## Determination of the biaxial strain in the (0001) plane that yields a prescribed volume per atom in WS2 (R3m)

A sequence of runs with GFN1-xTB in tblite is carried out to identify the biaxial strain in the (0001) plane at which the volume per atom of WS2 (R3m) equals 16.523 Å³ within 0.060 Å³. The settings considered here are restricted to -4.5, -3, -1.5 and 0 %.

Starting at -3 %, the calculation gives 16.142 Å³. It is known that stretching a crystal usually gives it more volume. With the current value too low, the calculation was therefore repeated at -1.5 %, which yielded 16.546 Å³. With this value, the target of 16.523 Å³ is met within the tolerance, so the search was ended after two runs.